The question is at which share of Hf replaced by Zr the lattice parameter a of HfWN2 (P-6) reaches 5.2593 Å, within 0.0020 Å. We answer it with PBE calculations in CP2K. For this question, the choice is limited to 0, 33.3, 66.7 and 100 %, since those are the only settings at which runs are possible.

At 0 %, the result is 5.2322 Å. We began at the edge of the range of settings, and the value fell short. The search can only continue on the remaining side, and the next candidate is 66.7 %, giving 5.2598 Å. That result is close enough to the target, and the search ends.